Search over biaxial strain in the (010) plane for a chosen volume per atom of CuBiO2 (Immm)

At which biaxial strain in the (010) plane does the volume per atom of CuBiO2 (Immm) come to 16.225 Å³, within 0.020 Å³? The search answers this with vdW-DF-C09 calculations in SIESTA. Calculations are available only at -2.25, -1.5, -0.75 and 0 %.

The first run is at 0 %. It gives 16.383 Å³.

A result that is too high calls for a change of setting. The change is chosen because stretching a crystal usually gives it more volume. −1.5 % is taken next. It yields 16.048 Å³.

The last two runs define a straight line. It meets the target at about −0.71 %. The next run is at −0.75 %, the nearest available setting, and gives 16.215 Å³.

The result matches the target of 16.225 Å³ within the tolerance. No further run is needed.